This entry records the search for the biaxial strain in the (0001) plane at which the volume per atom of AlMoGe (P3_212) reaches 15.161 Å³, within 0.020 Å³. Each run is a CHGNet 0.3.0 calculation performed in the chgnet package. Calculations are available only at the following settings: -1.2, 0, +1.2 and +2.4 %.

The search begins at 0 %, where the result is 15.263 Å³. So far the result is too high. It is known that stretching a crystal usually gives it more volume. The search therefore moves to −1.2 %, which yields 15.166 Å³. This is close enough to the target of 15.161 Å³ to satisfy the tolerance. The search therefore ends, having required two runs.